## A crystal with a chosen elastic constant C11 from among crystals with the fluorite structure

Which of 13 crystals with the fluorite structure has an elastic constant C11 of 206.80 GPa, within 20.00 GPa? We calculate the elastic constant C11 one candidate at a time with PBEsol in the unnamed plane-wave code. Earlier calculations give the formation energy of each candidate, listed below.

| candidate | formation energy (eV/atom) |
|---|---|
| ZrO2 | -3.4764 |
| IrSn2 | -0.3101 |
| GaSn2 | 0.0773 |
| ZrS2 | -1.3597 |
| ZnIn2 | 0.0438 |
| CoSi2 | -0.5816 |
| AgSn2 | 0.0002 |
| HgSn2 | 0.0733 |
| LaH2 | -0.6735 |
| PtSn2 | -0.4858 |
| NiSi2 | -0.4518 |
| NiGe2 | -0.2317 |
| HfO2 | -3.4945 |

Since earlier results for crystals with the fluorite structure mostly pair a higher formation energy with a lower elastic constant C11, we choose candidates accordingly.

Our first calculation, for ZnIn2, yields 70.82 GPa. Since the value falls short, we try LaH2, whose formation energy is lower at -0.6735 eV/atom. It gives 91.67 GPa. The value is too low, and ZrO2, having a lower formation energy of -3.4764 eV/atom, is therefore examined. It gives 550.31 GPa. Drawing a straight line through the latest two results gives a formation energy of about -1.3771 eV/atom. We calculate ZrS2 (-1.3597 eV/atom) and obtain 209.72 GPa. This crystal fits the search, and no further candidates need to be checked.